Among 11 crystals that contain carbon, one with an effective hole mass of 0.393 mₑ, within 0.070 mₑ, is sought. Calculations use PBEsol in VASP, for one candidate at a time. The band gap of each candidate is known from earlier calculations. The values are listed below.

```
candidate,structure,band gap (eV)
SrC2N2O2,C2/c,5.14
Si8SnC3,Cm,0.32
Li4Al3GaC4,P-43m,0.96
SrAs2C,R-3m,0.63
CuCSN,P6_3mc,1.89
NaCSN,Pbcm,4.13
Al5C3N,P6_3mc,0.73
CdCO3,R-3c,2.76
LiGaC,half-Heusler,0.93
Mg2CdC3N6,C2/m,2.85
CsKPtC2,P2/m,0.66
```

In earlier results for crystals that contain carbon, the band gap and the effective hole mass mostly rise together. A larger band gap thus points to a larger effective hole mass. This guides the choice. For CdCO3, the first candidate, the effective hole mass is 1.641 mₑ. The value exceeds the target. A smaller band gap is called for. Si8SnC3 has 0.32 eV and gives 0.324 mₑ. This meets the target of 0.393 mₑ, so the search ends here.